## Finding the pressure at which LiI (rock salt) has a given band gap

The task is to find the pressure at which LiI (rock salt) has a band gap of 4.269 eV. A deviation of 0.003 eV is allowed. Each run is a calculation with PBE, done in CP2K 2026.2. The allowed settings are 0, 1, 2, 3 and 4 GPa. We cannot run a calculation at any other setting.

Start with 0 GPa. The calculation returns 4.033 eV. The first run used a setting at one end of the range, and its value is too low. Only settings on one side remain. The next run uses 2 GPa. It gives 4.259 eV. The direction was right. The step was too small. A run at 3 GPa gives 4.269 eV. This value is close enough to the target of 4.269 eV. The search stops here.